Finding a crystal with a given density among crystals of three elements

The aim was to find, among 10 crystals of three elements, one whose density is 5.021 g/cm³ to within 0.080 g/cm³, calculating candidates one after another with PBEsol+D3 in SIESTA 5.4.2. The mean atomic mass, already known for every candidate, is listed below.

```
candidate            mean atomic mass (u)
ZnCdF4 (Cmmm)                        42.3
Cs2SiF6 (Fm-3m)                      45.3
MgSnO2 (P4mm)                        43.8
GaTlSe2 (I4/mcm)                    108.0
In2SeS (Pmn2_1)                      85.2
LiCuS (P4_2/mmc)                     34.2
GaInSb2 (Ima2)                      107.0
AlIn2N3 (P3m1)                       49.8
Al2PN (Cm)                           24.7
Zn2In2O5 (P6_3/mmc)                  48.9
```

Among crystals of three elements, a higher mean atomic mass has mostly gone with a higher density in earlier results, and this guides which candidate to try.

The first candidate is LiCuS, whose density comes out as 4.196 g/cm³. The value is below the target, and the next candidate therefore has a higher mean atomic mass. For AlIn2N3, with 49.8 u, the result is 5.974 g/cm³. The last two results, taken on a straight line, call for a mean atomic mass near 41.4 u, and the best match remaining, ZnCdF4 with 42.3 u, gives 5.302 g/cm³. Taken together, the results so far and the rule guiding the search place the wanted crystal at a mean atomic mass between 34.2 u and 42.3 u, but none of the remaining untried candidates falls in that range. The closest result was that of ZnCdF4, at 5.302 g/cm³, so the search ends here after three runs without a match.